Sought: the share of O replaced by Se that brings the distance to the site's neighbours of Ta2O5 (Cmmm) to 2.573 Å, within 0.001 Å. Each run uses PET-OMAD-S in UPET. Runs are restricted to 0, 2, 3.33 and 5 %, and the search is confined to these settings.

At 0 %, the first calculation gives 1.904 Å.

Since the first run already used an end setting and fell short, the remaining candidates all lie on one side of it. Of these, 3.33 % was tried next and gave 2.573 Å. That result is within the tolerance, and the search stops after two runs.